The task: find the biaxial strain in the (0001) plane at which MgSiO3 (R3c) has a minimum direct gap of 6.40 eV, to within 0.05 eV. We compute with r2SCAN in VASP 6.6.1. All structures were relaxed with PBE before these calculations. Only -2.4, -1.2, 0, +1.2 and +2.4 % are available as settings for the runs.

The search begins at 0 %, which gives 5.97 eV. The result lies below the target. To find the direction, we run at +1.2 %, which yields 5.72 eV. Through the last two results, a straight line hits the target near -2.1 %. At -2.4 %, the nearest setting we can use, we get 6.39 eV. With this run the target 6.40 eV is met within the tolerance. The search is complete after three runs.